Search over biaxial strain in the (001) plane for a specified density of ZrHClO (Pmm2)

This memo sets out a search for the biaxial strain in the (001) plane giving ZrHClO (Pmm2) a density of 4.085 g/cm³ within 0.010 g/cm³, using PBE calculations in Quantum ESPRESSO 7.5. For this study, calculations are possible at -1.6, -0.8, 0, +0.8 and +1.6 % and at no other setting.

The first run, at −1.6 %, gives 4.257 g/cm³. Because stretching a crystal usually lowers its density, a value that is too high points towards −0.8 %. That setting is run next and yields 4.210 g/cm³. On a linear estimate the target lies at roughly +1.33 %, so the next run was at +1.6 %. It gives 4.061 g/cm³. The target lies between the results at −0.8 % and +1.6 %, so the next run was at +0.8 %, between them. It gives 4.112 g/cm³. No setting meets the tolerance. The target of 4.085 g/cm³ lies between the results for +0.8 % and +1.6 %, which are neighbouring settings, but neither is close enough. The nearer is +1.6 %, at 4.061 g/cm³. A straight line between the two results reaches the target at about +1.22 %.